The task is to pick from 13 films with (100) faces the one whose ionisation energy comes within 0.200 eV of 6.801 eV. Calculations with PBEsol in VASP are run for one candidate at a time. The band gap of every candidate is already known from earlier calculations, and the values are collected in the following table.

\begin{tabular}{lrrr}
\hline
candidate & crystal structure & film & band gap (eV) \\
\hline
MgTaNbO6(100) & P-42\_1m & 9.5 Å & 2.9 \\
Ca4SbPO(100) & I4mm & 4.5 Å & 1.0 \\
Zn5TeS4(100) & I-4m2 & 5.9 Å & 1.3 \\
YSc2In3N6(100) & C2/m & 13.9 Å & 1.4 \\
MgF2(100) & rutile & 9.3 Å & 6.5 \\
InBAsP(100) & Pmn2\_1 & 7.4 Å & 1.1 \\
ZnSiN2(100) & Pna2\_1 & 10.5 Å & 2.1 \\
HfSnO4(100) & Cmmm & 13.5 Å & 1.4 \\
SiO2(100) & Pna2\_1 & 12.7 Å & 2.4 \\
GaIn4As5(100) & I-4 & 19.0 Å & 0.7 \\
Sc3AlN4(100) & I4/mmm & 6.6 Å & 0.5 \\
Ga3SbAs2(100) & C2 & 12.4 Å & 0.6 \\
Cs5Sr2Sb3(100) & I4/mmm & 11.7 Å & 0.2 \\
\hline
\end{tabular}

The search is guided by a trend seen in earlier results for films with (100) faces. In these, the ones with a larger band gap mostly have a higher ionisation energy as well.

The first candidate is Ca4SbPO(100), and its ionisation energy comes out as 2.599 eV.

Since the result is too low, we choose MgTaNbO6(100), whose band gap of 2.9 eV is larger. The calculation gives 8.001 eV.

If the last two results are joined by a straight line, the target falls at a band gap of about 2.5 eV. The remaining candidate closest to this is SiO2(100), with 2.4 eV, and we find 6.936 eV.

The result meets the condition, so this is the crystal sought, found after three runs.